We want to find the pressure at which NiCu7Ag2Pt2 (Pmmm) has a mean nearest-neighbour distance of 2.5408 Å, within 0.0030 Å. To find it, we use calculations with PBEsol, carried out in VASP. Calculations are available only at the following settings: 0, 4, 8, 12 and 16 GPa.

A first run at 0 GPa yields 2.5601 Å. The value so far is too high. Since pressure usually brings the atoms closer together, the next setting should lie on the side this indicates, so we try 4 GPa. It gives 2.5419 Å. The search therefore ends after two runs, since the result is within the tolerance.